The task was to find which of 11 crystals of three elements had a Debye temperature of 241.3 K, within 10.0 K. The Debye temperature was calculated with MACE-MPA-0 in MACE for one candidate at a time. For each candidate, the mean nearest-neighbour distance was known from earlier calculations. The values were as follows.

```
candidate  structure  mean nearest-neighbour distance (Å)
AlCuPt6       P4/mmm                                2.755
Ni3Cu3Sn2       Pmm2                                2.598
MgHg3S4         P3m1                                2.552
Co3IrSi4          R3                                2.337
HfZn5Ni       P4/mmm                                2.569
AgAu3Sn4        Pmma                                2.867
Ga3In5Ni4      P-43m                                2.607
MgAgP           Pnma                                2.586
FeCu2Mo         Pmmm                                2.508
Cr6CdGe         Pm-3                                2.251
GaInO3      P6_3/mmc                                2.016
```

Since earlier results for crystals of three elements mostly paired a larger mean nearest-neighbour distance with a lower Debye temperature, this was used to decide which candidate to try. The first candidate was Cr6CdGe, with a calculated Debye temperature of 413.9 K. Because the result was too high, the search turned to a larger mean nearest-neighbour distance. MgAgP, with a mean nearest-neighbour distance of 2.586 Å, gave 242.9 K. This identified the crystal that had been sought, so no more candidates were checked.